I searched 12 crystals of space group P-6m2 for one with a density of states near the Fermi level of 0.4 states/eV per atom, allowing 0.1 states/eV per atom either way. The density of states near the Fermi level of each candidate came from a separate WC calculation in Quantum ESPRESSO. Before these calculations, the structures were relaxed with PBE, which is a different method from the one used for the values here.

For each candidate, the mean atomic mass is already known, as listed below.

```
candidate  mean atomic mass (u)
Cr4AlGaC2                 41.09
MgCuO2                    29.96
Na6CS                     22.75
Fe3Pd                     68.49
Li2NCl                    15.83
Ni3Pd                     70.62
Co3Pd                     70.80
V6CoCu                    53.52
Cr6CoCu                   54.31
K2NCl                     31.91
CoCuAg2                   84.55
Na6GeTe                   42.27
```

The choice is guided by earlier results for crystals of space group P-6m2: in those, a higher mean atomic mass mostly came with a higher density of states near the Fermi level.

I started with K2NCl, which gives 0.7 states/eV per atom. That is too high, so the next candidate should have a lower mean atomic mass: Na6CS, with a mean atomic mass of 22.75 u. It gives 0.2 states/eV per atom. The last two results, joined by a straight line, reach the target at a mean atomic mass near 26.41 u. MgCuO2 is the nearest remaining candidate, at 29.96 u, and comes out at 0.4 states/eV per atom. That is close enough to 0.4 states/eV per atom, so the search stops with this crystal.